This entry records a search among 12 crystals that contain selenium for one with a band gap of 2.13 eV, within 0.20 eV. Candidates are calculated one after another with mBJ, using VASP 6.6.1. All structures used here had previously been relaxed with PBEsol. Each candidate's mean atomic mass is available beforehand and is given in the table.

```
candidate    structure  mean atomic mass (u)
Hg2TeSe            R3m                   152
Te4Se5              P1                   101
Cd3SeS2           P3m1                    80
Mg7Se6S           Imm2                    48
MgSe         rock salt                    52
MgZnSe2          P-4m2                    62
Mg3ZnSe4         P-43m                    57
RbNaSeO4         P-3m1                    36
Bi2Sb2Te5Se         Cm                   138
ZnCd3Se8           R-3                    86
Cd2SeSO8          Amm2                    39
MgBeSe2           P3m1                    48
```

Earlier results for crystals that contain selenium show that those with a higher mean atomic mass mostly have a smaller band gap, which guides the choice of candidate.

Starting with Te4Se5, the result is 0.26 eV. Too low, so MgZnSe2 is chosen next for its lower mean atomic mass of 62 u. Its result is 3.28 eV. The last two results, joined by a straight line, reach the target at a mean atomic mass of approximately 77 u. The next candidate is therefore Cd3SeS2 (80 u), giving 2.20 eV. This is the crystal that matches 2.13 eV, so the search finishes here.